Status of the search among crystals of space group Amm2 for a wanted mean nearest-neighbour distance

This search covers 14 crystals of space group Amm2. The target is a mean nearest-neighbour distance of 2.75 Å, with a tolerance of 0.03 Å, and I calculate the candidates singly with optB88-vdW in SIESTA. For every candidate I already have the mean atomic mass, given in this table.

```
candidate  mean atomic mass (u)
Y2Mg3Cd5                  81.28
BaSn2PbO6                 67.79
Y2Mg3Ag5                  79.01
Ni2Pd4Sn3                 99.91
La2Hg3Pt3                183.10
K4BiSbO5                  51.56
La2Zn3Pt3                132.40
Zr3HfSi8                  56.40
Al4As3P                   45.46
CrWO6                     41.48
La2In3Pt3                150.94
TaNbS5                    62.02
La2Cd3Pt3                150.04
KNbO3                     36.00
```

Among crystals of space group Amm2, earlier results show that a higher mean atomic mass mostly goes with a larger mean nearest-neighbour distance. I let this guide which candidate to try.

First I calculated CrWO6, and the mean nearest-neighbour distance is 1.72 Å. Since the result is too low, I moved to La2Hg3Pt3, whose mean atomic mass is higher at 183.10 u. The result is 2.94 Å. A straight line through the last two results puts the target at a mean atomic mass of about 161.04 u. Of the remaining candidates, La2In3Pt3 comes nearest (150.94 u), and it gives 2.93 Å. The value is above the target. I therefore chose La2Cd3Pt3, with its lower mean atomic mass of 150.04 u, and got 2.92 Å. Above target, so the next candidate is Ni2Pd4Sn3, with a lower mean atomic mass of 99.91 u. It gives 2.64 Å. Drawing a straight line through the two latest results suggests a mean atomic mass of roughly 119.60 u. The closest remaining crystal is La2Zn3Pt3, at 132.40 u, which yields 2.74 Å. This crystal is the one that matches the target of 2.75 Å, so the search is complete.